# Tuning the mean nearest-neighbour distance of HfSn2Te3SeS2 (single layer) through the biaxial strain in its plane

The aim is to find the biaxial strain in its plane at which the mean nearest-neighbour distance of HfSn2Te3SeS2 (single layer) reaches 2.6600 Å, within 0.0005 Å. Calculations with PET-MAD-S 1.6 in UPET 0.3.1 are used to answer this. The choice is limited to -1, -0.5, 0, +0.5 and +1 %, because runs were possible only at these settings.

The first run, at 0 %, gives 2.6570 Å.

Up to this point the value was too low. It is known that stretching a crystal usually moves its atoms apart, so the search moved to +1 % and obtained 2.6625 Å.

The last two runs give a linear estimate of about +0.55 %. The nearest setting to this is +0.5 %, where the result is 2.6597 Å.

This is within the tolerance, so the search ended after three runs.

For reference, the runs above are listed in the table below in the order they were performed.

```
strain (%)  mean nearest-neighbour distance (Å)
0                                        2.6570
1                                        2.6625
0.5                                      2.6597
```